## The ionisation energy of films with (010) faces: a search for a target value

Among 13 films with (010) faces, which one has an ionisation energy of 4.25 eV, within 0.10 eV? To answer this, we calculate the ionisation energy with PBE in VASP 6.6.1, one candidate after another. Each structure had first been relaxed with a different method, PBEsol. Each candidate's band gap is available from earlier calculations. These values appear in the table that follows.

| candidate | crystal structure | film | band gap (eV) |
|---|---|---|---|
| Al2GaAs3(010) | Imm2 | 18.1 Å | 0.93 |
| Si3Sn(010) | Fmm2 | 19.2 Å, H-capped | 0.39 |
| Li2AlGaO4(010) | C2/m | 4.3 Å | 2.03 |
| CdPbO2(010) | P2_1/m | 4.0 Å | 2.24 |
| Ge3Sn2Te3Se2(010) | Cm | 8.3 Å | 0.53 |
| Si2N2O(010) | Cmc2_1 | 5.5 Å | 2.65 |
| GeSnTeSe(010) | Cm | 6.3 Å | 0.49 |
| HfSnO4(010) | Cmmm | 13.7 Å | 1.82 |
| CaF2(010) | Pnma | 7.1 Å | 6.59 |
| LiAsSe2(010) | Cc | 13.5 Å | 0.64 |
| TaNbO5(010) | Cm | 3.8 Å | 2.75 |
| Al2SiGeO7(010) | Cm | 11.8 Å | 2.93 |
| AlBPN(010) | Cm | 7.7 Å | 0.40 |

Earlier results for films with (010) faces show a pattern. Those with a larger band gap mostly have a higher ionisation energy. This guides the choice of candidates.

1. The starting candidate is HfSnO4(010). The value obtained is 7.29 eV.
2. The result lies above the target. We therefore turn to a crystal with a smaller band gap: AlBPN(010), at 0.40 eV. Its value is 4.49 eV.
3. This is too high. The next candidate should have a smaller band gap. We take Si3Sn(010), with a band gap of 0.39 eV. It gives 4.29 eV.

The search is complete after three runs. This is the crystal sought.